### Search for the share of Sn replaced by Pb at which SnTe (rock salt) reaches a set mean nearest-neighbour distance

At which share of Sn replaced by Pb does the mean nearest-neighbour distance of SnTe (rock salt) come to 3.224 Å, within 0.004 Å? I settle this with SevenNet-l3i5 calculations in SevenNet 0.13.0. I can run the calculations only at the following settings: 0, 25, 50, 75 and 100 %.

I begin with a run at 75 % and obtain 3.266 Å. Too high so far. Since a single point does not tell me the direction, I run at 25 % as well and obtain 3.227 Å. This is within the tolerance, so I stop here.